Our goal is a mean nearest-neighbour distance of 2.566 Å for CeZrNi4 (F-43m), within 0.001 Å, and the setting we can change is the strain along [111] under uniaxial stress. We find it by running LDA calculations in VASP. We cannot choose any setting we like here. The only ones we can run are 0, +1, +2 and +3 %.

The search starts at +1 %, where the result is 2.573 Å.

So far the value is too high. To learn which way to move, we need a second point, and we take it at +2 %. The result is 2.570 Å.

A straight line through the last two runs reaches the target at about +3.3 %. The nearest setting available is +3 %, and it gives 2.566 Å.

We have reached 2.566 Å within the tolerance, and the search ends here.